Finding the biaxial strain in the (100) plane that gives CoNi7SiGe7 (Cm) a target mean nearest-neighbour distance

At which biaxial strain in the (100) plane does the mean nearest-neighbour distance of CoNi7SiGe7 (Cm) reach 2.354 Å, within 0.001 Å? Calculations with PET-OMat-S in UPET 0.3.1 answer this. Calculations are available only at the following settings: 0, +0.75, +1.5 and +2.25 %.

The first run, at 0 %, gives 2.344 Å. So far the result is too low. It is known that stretching a crystal usually moves its atoms apart. The search therefore continues with +1.5 % and obtains 2.350 Å. From the last two runs, a linear estimate gives about +2.50 %. The closest available setting, +2.25 %, yields 2.354 Å. That falls within the tolerance, which ends the search. It took three runs in total.